Goal: a maximum zone-centre phonon frequency without LO shift of 204 cm⁻¹ ± 20 cm⁻¹ among 14 crystals that contain bismuth. Candidates are calculated one by one (PET-OMat-S, UPET).

From earlier calculations, the candidates have the following volumes per atom.

```json
[
  {"candidate": "MnFe2BiO6", "structure": "R3", "volume per atom (Å³)": 11.918},
  {"candidate": "Rb2Mg2BiSb", "structure": "P4mm", "volume per atom (Å³)": 36.019},
  {"candidate": "BaAgBi", "structure": "P6_3/mmc", "volume per atom (Å³)": 34.362},
  {"candidate": "CuPdSnBi", "structure": "Pmm2", "volume per atom (Å³)": 21.414},
  {"candidate": "RuBiO3", "structure": "R3c", "volume per atom (Å³)": 12.359},
  {"candidate": "LiCdBi", "structure": "P4/nmm", "volume per atom (Å³)": 24.144},
  {"candidate": "SnBi2Se4", "structure": "I-4m2", "volume per atom (Å³)": 29.984},
  {"candidate": "LaNdBi2", "structure": "R-3m", "volume per atom (Å³)": 35.773},
  {"candidate": "Sn6BiAs3", "structure": "R-3m", "volume per atom (Å³)": 33.333},
  {"candidate": "Na3BiO4", "structure": "Cmmm", "volume per atom (Å³)": 13.585},
  {"candidate": "LaFeBi2O6", "structure": "R3", "volume per atom (Å³)": 15.379},
  {"candidate": "GaGeBiTe4", "structure": "I-4m2", "volume per atom (Å³)": 32.004},
  {"candidate": "ScBiN2", "structure": "C2/m", "volume per atom (Å³)": 14.342},
  {"candidate": "BaMnBiP", "structure": "I4/mmm", "volume per atom (Å³)": 27.525}
]
```

In earlier results for crystals that contain bismuth, volumes per atom and maximum zone-centre phonon frequencies without LO shift mostly move in opposite directions, a larger volume per atom going with a lower maximum zone-centre phonon frequency without LO shift. This guides the choice.

The first run, for Na3BiO4, gives 530 cm⁻¹. Too high, hence GaGeBiTe4, with volume per atom 32.004 Å³, which is larger. It gives 184 cm⁻¹. This crystal is therefore the answer, found after two runs.